Target: a minimum direct gap of 4.212 eV for BeSe (zinc blende), to within 0.003 eV, by varying the thickness of a film with (110) faces. Calculations were done with PBE+D3(BJ) in GPAW 26.7.0. Before the calculations, the structures were relaxed using r2SCAN. We can carry out calculations at 3.7, 9.2, 14.6 and 20.1 Å, and at no other settings.

The first run, at 3.7 Å, gives 4.800 eV. Starting from an extreme setting gave a value above the target. That leaves only the settings on one side, and 9.2 Å comes next, at 4.232 eV.

The result moved towards the target without reaching it. Going further, to 14.6 Å, gives 4.213 eV. That meets the tolerance, and the search finishes after three runs.